The aim is to identify the biaxial strain in the (0001) plane for which Hf2Be2AlSb (P-6m2) exhibits a strain normal to the plane of -1.1 % within 0.2 %. The calculations employ LDA as implemented in VASP. Runs could be performed exclusively at -1.6, -0.8, +0.8 and +1.6 %, and no intermediate settings were considered.

An initial calculation at -1.6 % yields 1.4 %. The value obtained so far is too high. Since a crystal that is stretched in a plane usually gets thinner across it, the next run used -0.8 %, which gave 0.7 %. A straight line through the last two runs reaches the target at approximately +1.26 %. The nearest available setting, +1.6 %, gives -1.6 %. A linear estimate from the last two runs gives about +1.08 %. The nearest setting that can be used is +0.8 %, yielding -0.8 %. Although +0.8 % and +1.6 % are neighbouring settings whose results enclose the target of -1.1 %, both remain outside the tolerance. The search therefore ends without a match. The closest result, -0.8 %, belongs to +0.8 %, and interpolation suggests that the target would be reached at about +1.10 %.